# Matching a target ionisation energy within a set of films that contain germanium

The task is to pick out, from 15 films that contain germanium, one that has an ionisation energy of 8.84 eV within 0.20 eV. We calculate the ionisation energy for a single candidate at a time with LAK, run in VASP 6.6.1. It is important to know that the atomic positions and cell shapes came from an earlier relaxation with PBEsol.

The table below lists the band gap of all candidates, taken from calculations done earlier.

```
candidate	crystal structure	film	band gap (eV)
SiGe3(11-20)	P3m1	11.9 Å, H-capped	1.4
SiGe(110)	zinc blende	15.7 Å, H-capped	1.5
Ge4Cl(0001)	–	13 Å, H-capped, Cl at the surface	0.8
GeSnO4(001)	–	8 Å, O at the surface	1.6
SiGeO4(100)	Pmn2_1	8.4 Å	1.8
TiGe2O6(001)	C2	17.3 Å	4.3
Si2GeN4(010)	P2_1/m	7.4 Å	1.5
Ge2SnS3(11-20)	P3m1	3.8 Å	1.5
Al2SiGeO7(010)	Cm	11.8 Å	3.7
Ge4H(0001)	–	13 Å, H-capped, H at the surface	0.8
ZnGeN2(010)	Pna2_1	9.6 Å	2.1
Ge3Sn3S4O8(001)	–	8 Å, S at the surface	1.0
Ge2Sb2Te5(010)	Cm	6.0 Å	0.4
GeO2(0001)	P3_121	9.5 Å	4.3
GeSnTe2(010)	Cm	4.3 Å	0.5
```

Earlier work on films that contain germanium shows a trend that helps here, since a larger band gap tends to come with a higher ionisation energy. Following this trend, we can pick the next candidate more sensibly. A first calculation for GeSnTe2(010) gives 4.27 eV. That falls short of the target, so we move to a larger band gap and calculate GeO2(0001) (4.3 eV). The result is 8.74 eV. With this result we have found the crystal we were after, and no further calculations are needed. In total, the search for 8.84 eV took two runs.